Crystals that contain nitrogen screened by minimum direct gap

This search looked among 9 crystals that contain nitrogen for one with a minimum direct gap of 0.8 eV, within 0.1 eV. Candidates were calculated one after another using rSCAN in GPAW. Relaxed structures were taken from prior PBE calculations.

The table below gives the known mean atomic mass of each candidate.

| candidate | mean atomic mass (u) |
|---|---|
| GaInN2 (P3m1) | 53.14 |
| Ga3AlN4 (P3m1) | 36.52 |
| Sc2GaInN4 (P-42m) | 41.31 |
| Sc2GaN3 (P-3m1) | 33.61 |
| YScInN3 (P3m1) | 48.45 |
| Si2N2O (Cmc2_1) | 20.04 |
| ScAlN2 (P3m1) | 24.99 |
| Al2Ga3InN6 (P3m1) | 38.50 |
| Y2GaInN4 (P-42m) | 52.30 |

Candidates were chosen using a trend seen in earlier results for crystals that contain nitrogen, where a higher mean atomic mass mostly came with a smaller minimum direct gap.

YScInN3 was taken as the first candidate. Its minimum direct gap was 2.4 eV.

To bring the value down, a higher mean atomic mass was needed. GaInN2, with a mean atomic mass of 53.14 u, came next and gave 0.5 eV.

A straight line through the last two results put the target at a mean atomic mass of about 52.40 u. Of the crystals left, Y2GaInN4 came nearest (52.30 u), and it gave 0.8 eV.

With this, the crystal matching 0.8 eV had been found, after three runs.